# Identifying, among crystals of space group P-3m1 that contain selenium, a crystal of given density of states near the Fermi level

This search looks for a crystal with a density of states near the Fermi level of 0.17 states/eV per atom, within 0.02 states/eV per atom, among 10 crystals of space group P-3m1 that contain selenium. Each candidate is calculated separately with LDA as implemented in FLEUR. Before these calculations, all structures were relaxed with rev-vdW-DF2. The following table lists the mean atomic mass, already known, for each candidate.

| candidate | mean atomic mass (u) |
|---|---|
| Sn3Te2Se4 | 103 |
| ReSnSe4 | 103 |
| VSnSe2S2 | 65 |
| HfPtSe4 | 115 |
| ZrPt2Se6 | 106 |
| Ga2Ge2Se5 | 76 |
| ZrVSe2S2 | 61 |
| VSn2Se6 | 85 |
| VPt2Se6 | 102 |
| NbVSe2S2 | 61 |

The selection relies on a trend seen in earlier results for crystals of space group P-3m1 that contain selenium: a higher mean atomic mass mostly accompanies a lower density of states near the Fermi level.

Starting with ReSnSe4, the calculated density of states near the Fermi level is 0.59 states/eV per atom. With the value too high, the next choice is HfPtSe4, whose mean atomic mass of 115 u is higher. The calculation gives 0.12 states/eV per atom. As the result lies below the target, ZrPt2Se6 is chosen next for its lower mean atomic mass of 106 u. It yields 0.16 states/eV per atom. With this result the target of 0.17 states/eV per atom is met within the tolerance, and the search among the crystals ends here.